Calculations with PBE in VASP were made to find at which share of Ge replaced by Sn the density of SiGe3O8 (C2) would come to 3.662 g/cm³, with a tolerance of 0.030 g/cm³. Only the settings 0, 33.3, 66.7 and 100 % were open to calculation.

The value obtained in the first run, at 0 %, was 3.326 g/cm³. A value that was too low came from the first run, which had used the outermost setting. This left settings on a single side, and the run with 33.3 % that came next gave 3.546 g/cm³.

Moving further in the same direction, to 66.7 %, gave 3.670 g/cm³, since the last step had not gone far enough. With this value inside the tolerance, the search was complete after three runs. An interpolation between the runs placed a value of exactly 3.662 g/cm³ at about 64.5 %.